Ionisation energy of GeSe (single layer) as a function of biaxial strain in its plane

This search looks for the biaxial strain in its plane that gives GeSe (single layer) an ionisation energy of 4.80 eV, with a tolerance of 0.02 eV. All runs use HSE06 in VASP 6.6.1. Structures used here come from an earlier relaxation with PBE. Runs are available only at 0, +0.75, +1.5 and +3 %.

The first run, at +1.5 %, gives 5.04 eV. The value is above the target. To find the direction, a second run is made at +3 %, giving 5.27 eV.

A linear estimate points to roughly −0.07 %, so the next run is at the nearest setting, 0 %. It gives 4.79 eV. This meets the target of 4.80 eV within the tolerance, and the search stops after three runs.